Exercise: search 8 films with (110) faces that contain cobalt for a maximum atomic spin moment of 1.91 μB. The tolerance is 0.10 μB. We calculate one candidate at a time with PBEsol in FLEUR. The geometries used here come from an earlier relaxation with PBE. Earlier calculations provide one number per candidate, the density of states near the Fermi level. The table shows them.

| candidate | crystal structure | film | DOS within 0.2 eV of the Fermi level (states/eV per atom) |
|---|---|---|---|
| FeCoPt2(110) | Pmmm | 8.8 Å | 0.99 |
| Al3Ga2Co5(110) | – | 10 Å, Ga at the surface | 0.61 |
| CoNiPt2(110) | Pmmm | 8.7 Å | 1.26 |
| CoPt(110) | P4/mmm | 11.4 Å | 1.32 |
| Al3Co5Pt2(110) | – | 10 Å, Pt at the surface | 1.03 |
| FeCo(110) | CsCl type | 10.0 Å | 0.66 |
| Al2CoCu(110) | P4/mmm | 8.2 Å | 0.52 |
| Al2CoNi(110) | P4/mmm | 6.1 Å | 0.61 |

Earlier results give us a guide for films with (110) faces that contain cobalt. The density of states near the Fermi level and the maximum atomic spin moment mostly rise together in them. So a higher density of states near the Fermi level points to a larger maximum atomic spin moment.

First we take Al2CoNi(110). Its maximum atomic spin moment is 0.00 μB. The result falls short of the target. The next candidate should have a higher density of states near the Fermi level. We take CoNiPt2(110), whose density of states near the Fermi level is 1.26 states/eV per atom, and obtain 2.04 μB. That value is too high. A lower density of states near the Fermi level should help, so we try Al3Co5Pt2(110) (1.03 states/eV per atom). The result is 1.47 μB. Step one is to fix the range. By the search rule and the results so far, the density of states near the Fermi level of the wanted crystal lies between 1.03 states/eV per atom and 1.26 states/eV per atom. Step two is to compare the untried candidates with this range. No candidate falls within it. The closest result stays with CoNiPt2(110), at 2.04 μB.